At which pressure does the lattice parameter a of BaZr3O6 (R32) reach 5.89 Å, to within 0.01 Å? Calculations with PBEsol in Quantum ESPRESSO 7.5 can answer that. The search is confined to 0, 5, 10 and 15 GPa, as these are the only settings at which runs can be made.

To begin with, a calculation at 15 GPa yields 5.86 Å. The result so far is too low, and physics points the way: pressure usually shortens the lattice parameters. Moving accordingly to 10 GPa gives 5.89 Å. That meets the target within the tolerance, so no further runs are needed.